Here the question is at which biaxial strain in the (001) plane the volume per atom of SiGeSnAs4 (P2) comes to 24.699 Å³ (within 0.020 Å³). Calculations with PBE in the unnamed plane-wave code provide the answer. Runs are available at -1.5, -1, -0.5 and 0 % and at no other settings.

At 0 %, the starting point, the result is 24.993 Å³. The value so far is too high. Since stretching a crystal usually gives it more volume, the next run moved to -1 %, which gave 24.706 Å³. This meets the target: at -1 %, the result is 24.706 Å³, after two runs in total.